I searched for the pressure at which the calculated density of BN (P-6m2) equals 2.34 g/cm³ within 0.01 g/cm³. All runs used rev-vdW-DF2 in CP2K 2026.2. I could run the calculations only at the following settings: 0, 0.5, 1 and 1.5 GPa.

The starting point was 1.5 GPa, where the value came out as 2.39 g/cm³. It is known that pressure raises the density. Because the current value was too high, this pointed to 1 GPa as the next setting, and the run there gave 2.36 g/cm³. According to a linear estimate, the target lies at about 0.67 GPa. The run at 0.5 GPa, as close to this as the settings allow, gave 2.34 g/cm³. This is within the tolerance, so the search ended there after three runs.